Which of 13 tantalum-doped crystals comes to a maximum gap near the Fermi level of 0.85 eV, within 0.10 eV, was determined through successive PBE calculations in Quantum ESPRESSO, one candidate per run.

Values of the change in volume per atom from earlier calculations are available for all candidates and are given in the table.

| candidate | crystal structure | defect | change in volume (%) |
|---|---|---|---|
| W3MoO12 | Pmm2 | Ta-doped, cell of 32 atoms | 0.86 |
| NbBiO4 | P2/c | Ta-doped, cell of 24 atoms | 0.37 |
| HfWO5 | Pmma | Ta-doped, cell of 28 atoms | 1.46 |
| WO3 | Im-3 | Ta-doped, cell of 32 atoms | 1.20 |
| Ba3SrNb2O9 | P-3m1 | Ta-doped, cell of 30 atoms | -0.18 |
| KLiNb2O6 | R3 | Ta-doped, cell of 30 atoms | 0.09 |
| WMoO6 | P4/nmm | Ta-doped, cell of 32 atoms | 0.60 |
| BaTiO3 | R3m | Ta-doped, cell of 35 atoms | -1.39 |
| GeSn3O8 | Immm | Ta-doped, cell of 24 atoms | 1.06 |
| SrZrO3 | cubic perovskite | Ta-doped, cell of 40 atoms | -0.95 |
| ZrSiO4 | I4_1/a | Ta-doped, cell of 24 atoms | -1.27 |
| Hf3TiO8 | I-42m | Ta-doped, cell of 24 atoms | -1.05 |
| Zr3HfO8 | Amm2 | Ta-doped, cell of 24 atoms | -0.67 |

For tantalum-doped crystals, earlier calculations indicate that the maximum gap near the Fermi level is mostly smaller where the change in volume per atom is larger. The search made use of this.

A calculation for Ta-doped Zr3HfO8, the first candidate, yields 3.86 eV.

As the value is above the target, Ta-doped HfWO5 is chosen next for its larger change in volume per atom of 1.46 %, and it gives 0.83 eV.

This crystal is therefore the one that was sought, and the search ended there.